Which isotropic strain gives Pd (fcc) a volume per atom of 14.90 Å³, to within 0.09 Å³? We find out by calculating with PBE in the unnamed plane-wave code. We can only run calculations at -3, -2.5, -2, -1.5, -1, -0.5, 0, +0.5, +1, +1.5, +2, +2.5 and +3 %, so those are the settings we have to work with.

Running first at -2.5 %, we get 14.23 Å³. Right now we are too low. Here the physics helps: a stretched lattice has more volume per atom. That points us to -2 %, which gives 14.45 Å³. We take a linear estimate through the last two runs: about -0.98 %. The nearest available setting, -1 %, gives 14.90 Å³. That is within the tolerance, so we stop here after three runs.